The target is a maximum zone-centre phonon frequency without LO shift of 347.92 cm⁻¹ for TaAl3 (I4/mmm), within 0.40 cm⁻¹. The setting to vary is the biaxial strain in the (100) plane. Each run uses PET-OMat-S in UPET. The search is limited to the settings -1.5, -1, -0.5 and 0 %.

First run: at -1 %, the value is 353.28 cm⁻¹. The result exceeds the target. We need a second point to see the trend. At 0 %, the value is 347.75 cm⁻¹. This is close enough. The search is complete after two runs. An interpolation between the runs puts exactly 347.92 cm⁻¹ at about -0.031 %.